At which biaxial strain in the (0001) plane does the mean nearest-neighbour distance of GeSn2Te3 (P-3m1) come to 3.035 Å, within 0.002 Å? Calculations with PBEsol in VASP answer this. The set of permitted settings is -2, -1, 0, +1 and +2 %. Runs outside this set are not possible.

The first run, at 0 %, gives 3.056 Å.

Stretching a crystal usually moves its atoms apart. With the value too high, this points to -1 % as the next setting. Result: 3.046 Å.

The last two runs, joined by a straight line, give an estimate of about -2.1 %. The next run is at -2 %, the nearest setting available, and gives 3.035 Å.

This satisfies the tolerance, so no further runs are needed. Total: three runs.